Here the question is which of 14 crystals of space group P1 reaches a Debye temperature of 418.7 K within 10.0 K, answered by calculating one candidate at a time with PBE in the unnamed plane-wave code.

From earlier calculations, the volume per atom is already known for every candidate. These values are collected below.

| candidate | volume per atom (Å³) |
|---|---|
| Ca2Al7GaO14 | 12.9 |
| CaAlGa3O7 | 13.7 |
| Al2In4As5P | 26.8 |
| Zn4Si3GeN8 | 11.4 |
| NbVZnCdO7 | 14.6 |
| TiSi2GeN4O2 | 13.8 |
| Al5InSbAs3P2 | 24.4 |
| Ga4Te5S | 31.7 |
| Li2CuWMoO8 | 11.3 |
| AlGa5Sb2As4 | 25.6 |
| Al2In4SbAs3P2 | 27.3 |
| Ga7Sb3As2P2 | 25.2 |
| Ga2TeS2 | 27.0 |
| In4AsPO10 | 13.5 |

Since, for crystals of space group P1, a larger volume per atom has mostly been found together with a lower Debye temperature, this trend served as a guide for the choice. The search opens with AlGa5Sb2As4, whose Debye temperature comes out at 298.6 K. Below target. Next is NbVZnCdO7, chosen for its smaller volume per atom (14.6 Å³), with the result 338.7 K. Since the value falls short, a candidate with a smaller volume per atom comes next. That is Li2CuWMoO8 (11.3 Å³), which gives 412.3 K. Because this result lies within the tolerance, this crystal is the one sought, identified after three runs.